We want the band gap of GaAs (zinc blende) to be 0.37 eV, within 0.01 eV, and vary the shear strain between [110] and [001] to get there. The calculations use WC in GPAW. Structural relaxation was done first, with r2SCAN, and the calculations here were run on the resulting structures. The available settings are 0, +0.75, +1.5 and +2.25 %. Runs at other values are not possible.

At +2.25 % the result is 0.32 eV. Next run: +0.75 %, which gives 0.37 eV. It was chosen because the first run used a setting at one end of the range and gave too low a value, so all remaining candidates lie on one side. This is within the tolerance, so the search stops here.